# A hunt through crystals that contain aluminium for a target transverse speed of sound

Among 10 crystals that contain aluminium, we calculate the transverse speed of sound of one candidate at a time with MACE-MPA-0 in MACE 0.3.16, looking for one within 0.09 km/s of 3.18 km/s.

Here is the known mean atomic mass for each candidate:

```
candidate          mean atomic mass (u)
Sc4AlIn3N8 (Pm)                      41
AlOs2Mo (Heusler)                   126
Al3InSb3N (R3m)                      72
Al3Te4 (Fd-3m)                       84
Sc2Al3InN6 (P1)                      31
AlGa3In2AsP5 (Cm)                    58
LuScAl2O6 (R3)                       37
Al2In2AsP3 (Pm)                      56
TaNbAl2O8 (Pnc2)                     38
LuAlGa2O6 (R3)                       44
```

Earlier results for crystals that contain aluminium offer a useful guide: those with a higher mean atomic mass mostly have a lower transverse speed of sound. The first candidate is Al3Te4, with a transverse speed of sound of 2.07 km/s. The result is below the target, so we turn to a crystal with a lower mean atomic mass, namely LuAlGa2O6 (R3) (44 u), which gives 3.32 km/s. The value lies above the target. A crystal with a higher mean atomic mass should help, so AlGa3In2AsP5 (58 u) is next, giving 2.93 km/s. A linear estimate from the last two results points to a mean atomic mass near 49 u. Of those still untested, Al2In2AsP3 is closest at 56 u, and it comes out at 2.93 km/s. The trail ends here without a match. The pattern in the data points to a mean atomic mass somewhere between 44 u and 56 u, but no candidate that is still untested lies in that range. Of the crystals we did try, LuAlGa2O6 (R3) came nearest, with 3.32 km/s.